# Target minimum direct gap for Al2InAsP2 (I-4m2): scan of biaxial strain in the (001) plane

The minimum direct gap of Al2InAsP2 (I-4m2) is to reach 1.90 eV within 0.01 eV. The biaxial strain in the (001) plane needed is found by calculations with revTPSS in VASP. Only the settings -3, -1.5, 0, +1.5 and +3 % are available for runs.

Run 1 at +3 %: 1.69 eV. Since the first run, at an extreme setting, fell short, the remaining candidates all lie on one side. 0 % gives 1.84 eV.

By a straight line through the last two runs, the target lies at about -1.2 %. Run at -1.5 %, the nearest available: 1.87 eV. A straight line through the last two runs reaches the target at about -3.0 %. The nearest available setting, -3 %, gives 1.90 eV. That matches 1.90 eV within tolerance, and the search stops here, after four runs.